## Screening crystals of space group I4/mmm for a given density

To find which of 12 crystals of space group I4/mmm has a density within 0.2 g/cm³ of 9.9 g/cm³, I calculated the candidates in turn with PBEsol, using Quantum ESPRESSO 7.5.

These are the candidates, each with its known mean atomic mass:

| candidate | mean atomic mass (u) |
|---|---|
| Hg5Te4Se | 159.2 |
| CaMo2As2 | 76.4 |
| Sr2Hg | 125.3 |
| Ga3Au | 101.5 |
| Ti2Pd | 67.4 |
| Hf2Nb2C3 | 82.7 |
| ZrTa2 | 151.0 |
| LaRu2Ge2 | 97.3 |
| Mo4N3 | 60.8 |
| Cs5KTe2H2 | 96.1 |
| CsCuO | 70.8 |
| Na5Br4F | 45.4 |

From what we already know about crystals of space group I4/mmm, a higher density usually comes with a higher mean atomic mass. That guided the next pick. For Ti2Pd, my first calculation, I got 7.2 g/cm³. That was too low. I tried LaRu2Ge2 next, with a mean atomic mass of 97.3 u, which is higher, and found 8.8 g/cm³. Joining the last two results with a straight line, I expected the target at a mean atomic mass of roughly 117.9 u. So I took Sr2Hg (125.3 u) and got 5.6 g/cm³. Sr2Hg moved the result away from the target despite its mean atomic mass, which shows that mean atomic mass isn't the whole story. The search went on from there. As the last result was too low, the search moved to a higher mean atomic mass and took Hg5Te4Se (159.2 u), giving 10.0 g/cm³. So this is the crystal I was looking for, and I stopped after four runs.